**The strain along [100] under uniaxial stress required for a target volume per atom in Sn4SeS3 (Imm2)**

We sought the strain along [100] under uniaxial stress at which the volume per atom of Sn4SeS3 (Imm2) reaches 24.49 Å³ within 0.02 Å³, using rev-vdW-DF2 calculations in VASP. Calculations are available only at the following settings: -3, -2, -1 and 0 %.

An initial calculation at 0 % yields 24.80 Å³. Because stretching a crystal usually gives it more volume, a value that is too high indicates on which side the target lies. The next run was therefore made at -2 % and yielded 24.59 Å³.

Drawing a straight line through the two most recent runs gives an estimate of about -3.0 %. The nearest setting available is -3 %, which yields 24.49 Å³. With the target of 24.49 Å³ reproduced within the tolerance, the search is complete.